To find the pressure at which the lattice parameter a of NiRuSi4 (R-3m) comes to 3.8363 Å (within 0.0020 Å), I did a series of PBEsol calculations with VASP 6.6.1. Only 0, 1.5, 3, 4.5 and 6 GPa are available as settings for these runs.

The run at 0 GPa came first, with 3.8621 Å. With the current value too high, and given that pressure usually shortens the lattice parameters, the sensible next step was 3 GPa. It produced 3.8363 Å. This lands close enough to the target of 3.8363 Å, and the search ended after two runs.